Locating a target effective electron mass among single layers

For a set of 10 single layers, a candidate with an effective electron mass of 0.663 mₑ, within 0.020 mₑ, was sought. The calculations were performed with GPAW 26.7.0 and PBE, one candidate at a time. The crystal structures had been relaxed beforehand with PBEsol.

Values of the band gap are available from earlier calculations for all candidates and are collected in the following table.

| candidate | band gap (eV) |
|---|---|
| As2Te2S | 0.75 |
| Hf2SnS5O | 1.08 |
| Pb2SeSO6 | 3.55 |
| ZrPtSn2Se4S4 | 0.63 |
| Hf2SnO6 | 3.42 |
| Ga3As3H2 | 0.83 |
| Hf2SnS6 | 1.02 |
| Ga3H2N3 | 0.98 |
| Ga3P3H2 | 1.45 |
| AlGa2In3Se6 | 1.90 |

Earlier results for single layers show that those with a larger band gap mostly have a larger effective electron mass. This trend was used to guide the choice of candidates.

A value of 0.184 mₑ was obtained for the first candidate, AlGa2In3Se6. A crystal with a larger band gap was required, since the result was too low. For Pb2SeSO6, with 3.55 eV, the calculation yielded 0.941 mₑ. A crystal with a smaller band gap was required, since the result was too high. For Hf2SnO6, with 3.42 eV, the calculation yielded 0.674 mₑ. With this value, the crystal sought was found, and no further candidates were examined.